# The degree of spin polarisation near the Fermi level of crystals of three elements: a screening

This search goes through 13 crystals of three elements to find a degree of spin polarisation near the Fermi level of 25.43 %, within 3.00 %. We calculate the degree of spin polarisation near the Fermi level with AM05 in VASP 6.6.1 for one crystal at a time. Before these calculations, the crystal structures were relaxed with r2SCAN. For every candidate, we already know the mean atomic mass, listed here:

```
candidate,mean atomic mass (u)
MnCo5Pt2 (I4/mmm),92.5
Sr2MnO3 (Immm),46.4
MnCo5Pd2 (I4/mmm),70.3
VIrO4 (Cmmm),51.2
K2RhF6 (P-3m1),32.8
TiCoF6 (Fm-3m),27.6
BaCo2As2 (I4/mmm),81.0
K2IrF6 (P-3m1),42.7
SrCo2As2 (I4/mmm),71.1
Cr2AlN (P6_3/mmc),36.2
MnCo5Ni2 (I4/mmm),58.4
Co3Ni4Cu3 (P3m1),60.2
HfCrN2 (P-3m1),64.6
```

The choice follows a trend from earlier results for crystals of three elements: those with a higher mean atomic mass mostly have a lower degree of spin polarisation near the Fermi level.

For Cr2AlN, the first candidate, the calculated degree of spin polarisation near the Fermi level is 44.56 %. This is too high, so the next candidate has a higher mean atomic mass: VIrO4, with 51.2 u. It gives 49.43 %. Against the rule of thumb, VIrO4 takes us further from the target. The mean atomic mass does not decide the outcome alone. A higher mean atomic mass should bring the value down, so we try HfCrN2 (64.6 u) and find 26.60 %. That matches the target of 25.43 %, and the search stops after three runs.